The question is this. At which pressure does the lattice parameter c of ZrMoN2 (P-3m1) reach 5.795 Å, within 0.001 Å? Calculations with PBEsol in Quantum ESPRESSO will answer it. Calculations are available only at the following settings: 0, 2.5, 5 and 7.5 GPa.

The search starts at 7.5 GPa, which gives 5.777 Å. The current value is too low. We recall that pressure usually shortens the lattice parameters. This points to 2.5 GPa as the next setting, and the calculation gives 5.795 Å. This lies within the tolerance of the target, so the search ends.